Task: among 10 crystals of three elements, find one with a minimum direct gap of 1.35 eV (tolerance 0.09 eV). Method: PBEsol, in GPAW, one candidate per run. Mean nearest-neighbour distance of the candidates, from earlier calculations:

```
candidate         structure  mean nearest-neighbour distance (Å)
LuAsO4             I4_1/amd                               1.8003
TiSnO3     cubic perovskite                               2.1136
CsNa2P              Heusler                               3.2573
In6WO12                 R-3                               2.0211
Na3AsSe4            P-42_1c                               2.5826
Na2PtS2                Immm                               2.5962
GaInO3             P6_3/mmc                               2.0065
Si2SnO6                C222                               1.6606
Si3GeC4                Pmm2                               1.8977
CdPtF6                  R-3                               1.9750
```

The choice is guided by earlier results for crystals of three elements, in which those with a larger mean nearest-neighbour distance mostly have a smaller minimum direct gap.

First candidate: Si2SnO6, with a minimum direct gap of 3.29 eV. Too high, so a crystal with a larger mean nearest-neighbour distance is next: Na3AsSe4, with mean nearest-neighbour distance 2.5826 Å. It gives 0.37 eV. Linear estimate from the last two results: mean nearest-neighbour distance about 2.2732 Å. Closest remaining candidate: TiSnO3, at 2.1136 Å. Result: 1.04 eV. The last two results, joined by a straight line, place the target near a mean nearest-neighbour distance of 1.8966 Å. Si3GeC4, with 1.8977 Å, comes nearest and gives 1.37 eV. This crystal is the one sought, and the search ends.